For a set of 14 crystals of space group Pmm2 that contain phosphorus, a candidate with a bulk modulus of 71.6 GPa, within 2.0 GPa, was sought. The calculations were performed with UPET 0.3.1 and PET-OMat-S, one candidate at a time.

The following table lists the candidates together with their volume per atom, taken from earlier calculations.

```
candidate,volume per atom (Å³)
TaNbMo2P4,15.277
In4SbAs2P,30.398
CaCdPCl,24.301
In4SbAsP2,29.601
MgCdPCl,27.395
AlGa3P3N,17.989
Cu3BiP,18.452
Al2In2As3P,25.574
Ga5InP6,21.725
AlIn5P6,25.375
AlGaIn2P4,23.487
AlGa3SbP3,22.851
SrCdPCl,27.191
Cu3SbP,17.157
```

For crystals of space group Pmm2 that contain phosphorus, earlier results indicate that the bulk modulus is mostly lower when the volume per atom is larger. This relation was applied in selecting the candidates. Initially, AlGa3SbP3 was calculated, and its bulk modulus was found to be 66.0 GPa. As the value was too low, Ga5InP6 was taken next because of its smaller volume per atom of 21.725 Å³. A value of 72.0 GPa was obtained. This crystal matches the target of 71.6 GPa within the tolerance and was accordingly taken as the result of the search.